For ReWO6 (P4/mmm), the biaxial strain in the (110) plane yielding a mean nearest-neighbour distance of 1.912 Å to within 0.002 Å is sought. PBE calculations with VASP are used for this purpose. The accessible settings were limited to -3, -1.5, 0, +1.5 and +3 %, and no intermediate values were considered.

An initial run at 0 % yields 1.899 Å. The current value was too low. Given that stretching a crystal usually moves its atoms apart, a run at +1.5 % was carried out, and 1.911 Å was found. The tolerance is therefore satisfied, and the search was completed after two runs.